**Which strain along [11-20] under uniaxial stress gives Sr3P2O8 (R-3m) the wanted volume per atom**

I looked for the strain along [11-20] under uniaxial stress that gives Sr3P2O8 (R-3m) a volume per atom of 13.099 Å³, allowing 0.009 Å³ either way. The calculations use LAK in VASP. The available runs cover -1, 0, +1 and +2 % and nothing in between.

The first run, at 0 %, gives 12.984 Å³. At this point the value was too low, and it is known that stretching a crystal usually gives it more volume. Following that, I tried +2 %, which gave 13.102 Å³.

This lies close enough to the target of 13.099 Å³, and I stopped after two runs. An interpolation between the runs puts exactly 13.099 Å³ at about +1.95 %.